Crystals that contain magnesium: selection of a candidate by mean nearest-neighbour distance

Among 13 crystals that contain magnesium, one with a mean nearest-neighbour distance within 0.0400 Å of 2.9215 Å is sought. Calculations are performed with PET-MAD-S 1.6 in UPET for a single candidate at a time.

The mean atomic mass of each candidate is already known and is listed below.

| candidate | mean atomic mass (u) |
|---|---|
| MgWO4 (I4_1/amd) | 45 |
| MgZn3S4 (P3m1) | 44 |
| NaMgGa8 (C2/m) | 61 |
| MgCdHgTe3 (P3m1) | 120 |
| Mg5Hg3SeS7 (P3m1) | 64 |
| LaMg2Te3F (P-6m2) | 84 |
| MgHgSb (half-Heusler) | 116 |
| K2Mg3Ga3 (R3m) | 45 |
| MgCu4Sn (F-43m) | 66 |
| La2MgBiO6 (R-3) | 61 |
| Mg6Te5Se (Cm) | 72 |
| Ca3MgF8 (Pm-3m) | 25 |
| MgGeO3 (R-3) | 29 |

Since earlier results for crystals that contain magnesium show a larger mean nearest-neighbour distance mostly where the mean atomic mass is higher, the candidates are chosen with this in view.

1. Starting with Ca3MgF8, one obtains a mean nearest-neighbour distance of 2.2479 Å.
2. The value is below the target. A higher mean atomic mass is therefore sought, and Mg6Te5Se (72 u) is calculated next, giving 2.7098 Å.
3. A linear estimate from the two latest results gives a mean atomic mass of approximately 94 u. Of the candidates not yet calculated, LaMg2Te3F lies nearest at 84 u, and it yields 2.8291 Å.
4. Since the result is too low, the search moves to a higher mean atomic mass. The candidate MgHgSb, whose mean atomic mass is 116 u, gives 2.9416 Å.

This crystal therefore meets the target of 2.9215 Å, and the search concludes after four runs.